At which biaxial strain in the (001) plane does the mean nearest-neighbour distance of CdAs2 (I4_122) come to 2.540 Å, within 0.001 Å? We answer this with PBEsol calculations in GPAW 26.7.0. The workflow supports runs at 0, +1, +2 and +3 % and at no other settings.

We start at +2 %, which gives 2.537 Å.

With the value too low at this point, the physics helps: stretching a crystal usually moves its atoms apart. Following that, the next setting is +3 %, which gave 2.541 Å.

That is inside the tolerance for a target of 2.540 Å, so we stop after two runs.